The question was at which shear strain between [001] and [110] the maximum zone-centre phonon frequency without LO shift of NiSi2 (fluorite) would reach 319 cm⁻¹, within 1 cm⁻¹, and we answered it with PET-OMat-S calculations in UPET 0.3.1. Only the settings 0, +1.8, +3.6 and +5.4 % are admissible for the calculations.

The first run, at 0 %, gave 300 cm⁻¹.
That first run, at the outermost setting, gave a value that was too low. Nothing lay past it, so we went the other way to +1.8 %, and the result was 305 cm⁻¹.
A straight line through the last two runs reached the target at about +6.8 %. The nearest setting available was +5.4 %, and it gave 318 cm⁻¹.
That fell inside the tolerance, and we were done after three runs.